The aim is to find, among 11 crystals of space group P4/mmm, a crystal whose volume per atom is 24.4 Å³ within 0.7 Å³. Each candidate is calculated in turn with PET-OMAD-S in UPET.

Each candidate comes with a known mean atomic mass:

<table>
<tr><th>candidate</th><th>mean atomic mass (u)</th></tr>
<tr><td>TiRu2Mo</td><td>86</td></tr>
<tr><td>CaPbS2</td><td>78</td></tr>
<tr><td>CaSnPb2</td><td>143</td></tr>
<tr><td>CuSiSb2</td><td>84</td></tr>
<tr><td>CsNaPb2I6</td><td>133</td></tr>
<tr><td>Pb2TeSe</td><td>155</td></tr>
<tr><td>ScNbPb2O6</td><td>65</td></tr>
<tr><td>Ag2PdBr4</td><td>92</td></tr>
<tr><td>GaPt6As</td><td>164</td></tr>
<tr><td>ZrMoC2</td><td>53</td></tr>
<tr><td>SrCaPb6</td><td>171</td></tr>
</table>

Among crystals of space group P4/mmm, a higher mean atomic mass mostly goes with a larger volume per atom, according to earlier results. The choice of candidate follows this. The first candidate is CsNaPb2I6, and its volume per atom comes out as 48.2 Å³. That lies above the target. Choosing a lower mean atomic mass leads to ScNbPb2O6, at 65 u, which gives 13.3 Å³. Linear estimate from the last two results: a mean atomic mass of about 87 u. The closest remaining candidate is TiRu2Mo, at 86 u, giving 14.2 Å³. That is too low, so a crystal with a higher mean atomic mass comes next: Ag2PdBr4, with 92 u. It gives 24.7 Å³. This crystal is the one that was looked for, so the search ends here.